A crystal with a chosen electron mean free path at 300 K from among crystals that contain platinum

Using the unnamed code with r2SCAN, we calculate the electron mean free path at 300 K of 10 crystals that contain platinum, one at a time, until one reaches 6.09 nm within 0.60 nm.

The table below lists the Fermi velocity for every candidate, taken from earlier calculations.

| candidate | structure | mean Fermi velocity (×10⁵ m/s) |
|---|---|---|
| PtRu | P4/nmm | 5.7 |
| Pt3Re | I4/mmm | 5.5 |
| CuPt3 | Cu3Au type | 4.2 |
| AgPt3 | I4/mmm | 2.9 |
| Pt2Ge | I4/mmm | 10.9 |
| Pt2Sn | I4/mmm | 10.9 |
| Ga2Pt | antifluorite | 11.3 |
| Al2Pt | antifluorite | 10.4 |
| CoPtSi | half-Heusler | 6.7 |
| Pt2Si | I4/mmm | 11.2 |

For crystals that contain platinum, earlier results suggest that the electron mean free path at 300 K is mostly longer where the Fermi velocity is higher, and the search follows this trend. PtRu comes first, and its electron mean free path at 300 K is 7.54 nm. The result is above the target. Next is Pt3Re, with a lower Fermi velocity of 5.5 ×10⁵ m/s, giving 7.66 nm. The result for Pt3Re breaks the rule of thumb, a reminder that the Fermi velocity is not the only factor. The search continues. To bring the value down, the search moves to a lower Fermi velocity and takes CuPt3 (4.2 ×10⁵ m/s), which gives 10.53 nm. The result for CuPt3 moved away from the target, against the rule of thumb, so the Fermi velocity is not all that counts. We continue the search. To bring the value down, the search moves to a lower Fermi velocity and takes AgPt3 (2.9 ×10⁵ m/s), which gives 5.70 nm. That matches the target of 6.09 nm, so this is the crystal sought.